## Finding the share of Zr replaced by Hf that gives CaZrS3 (Pnma) a chosen formation energy

This section determines the share of Zr replaced by Hf that brings the formation energy of CaZrS3 (Pnma) to -1.810 eV/atom within 0.001 eV/atom. The calculations use PBEsol in VASP 6.6.1. The setting must come from the list 0, 25, 50, 75 and 100 %, as these are the only values at which a run is possible.

The first run, at 75 %, gives -1.813 eV/atom. The result lies below the target. Since a single run does not show the direction, we try 100 % next and obtain -1.816 eV/atom. From a linear estimate through the last two points, the target lies at about 50 %. At 50 %, the closest available setting, the calculation gives -1.810 eV/atom. The value falls within the tolerance, which concludes the search.